Which of 10 crystals of space group Imm2 has a minimum direct gap of 1.119 eV, to within 0.070 eV? The minimum direct gap is obtained candidate by candidate from HSE06 calculations in VASP. A relaxation with r2SCAN preceded these calculations and supplied the crystal structures.

The following table gives the known mean atomic mass of every candidate.

```
candidate   mean atomic mass (u)
NaLaTi2O6                     35
CdHg2Se2S                    117
Ga2Se2S                       66
ZnCdHgTe3                    127
Al5SbAs4                      56
Ga5Sb3As2                     86
Ga5As4P                       68
In5AsP4                       77
YSc2AlInN5                    39
In4Cu4Se7S                    81
```

Earlier results for crystals of space group Imm2 show that those with a higher mean atomic mass mostly have a smaller minimum direct gap. This trend guides the choice of candidates.

1. Calculated first, In4Cu4Se7S has a minimum direct gap of 0.781 eV.
2. As the result falls short of the target, the next candidate has a lower mean atomic mass. This is Ga5As4P, at 68 u, which gives 1.628 eV.
3. The last two results, taken on a straight line, point to a mean atomic mass of about 76 u. The closest remaining crystal, In5AsP4 with 77 u, gives 1.158 eV.

The target of 1.119 eV is reached by In5AsP4, with 1.158 eV, after three runs.